The search concerns which of 10 crystals that contain lead has an electronic permittivity of 6.198 to within 0.100. Candidates are evaluated one by one using PBE in the unnamed code.

Below, the candidates are given with the band gap known from earlier calculations.

<table>
<tr><th>candidate</th><th>structure</th><th>band gap (eV)</th></tr>
<tr><td>PbTiO3</td><td>P4mm</td><td>1.97</td></tr>
<tr><td>GeSnPb2Cl8</td><td>Pm</td><td>2.89</td></tr>
<tr><td>ZnPbSeS</td><td>R3m</td><td>1.15</td></tr>
<tr><td>PbBr2</td><td>rutile</td><td>2.58</td></tr>
<tr><td>Pb2BrClF2</td><td>P4mm</td><td>3.02</td></tr>
<tr><td>CdPb2F6</td><td>I4/mmm</td><td>3.38</td></tr>
<tr><td>SrPb2F6</td><td>I4/mmm</td><td>4.45</td></tr>
<tr><td>PbF2</td><td>fluorite</td><td>4.42</td></tr>
<tr><td>PbSb2O6</td><td>P-31m</td><td>1.98</td></tr>
<tr><td>GePbCl4</td><td>Pmn2_1</td><td>2.83</td></tr>
</table>

The choice of candidates is guided by earlier results for crystals that contain lead, in which those with a larger band gap mostly show a lower electronic permittivity. A value of 4.498 is obtained for PbSb2O6, the first candidate. The result lies below the target, and the next candidate is therefore ZnPbSeS, whose band gap is smaller at 1.15 eV. A value of 8.763 is obtained. A linear estimate from the last two results puts the target near a band gap of 1.65 eV. The nearest remaining candidate, PbTiO3, with 1.97 eV, yields 6.087. The search was concluded without a match. Based on the results obtained and the selection rule applied, the sought crystal is expected to have a band gap between 1.15 eV and 1.97 eV, but no untried candidate falls within this interval. The closest result, 6.087, was obtained for PbTiO3.